This entry seeks the biaxial strain in the (010) plane at which ZnCdSi2O6 (Cm) has a strain normal to the plane of -0.494 %. A deviation of 0.090 % is accepted. The runs use PET-OMat-S in UPET. Only the settings -1.5, -0.75, +0.75 and +1.5 % are available for runs.

The search starts at +1.5 %. The value there is -0.867 %. It is known that a crystal that is stretched in a plane usually gets thinner across it. The value reached so far is too low. The next run therefore uses +0.75 %. Its result is -0.442 %. This lies within the tolerance, and the search ends.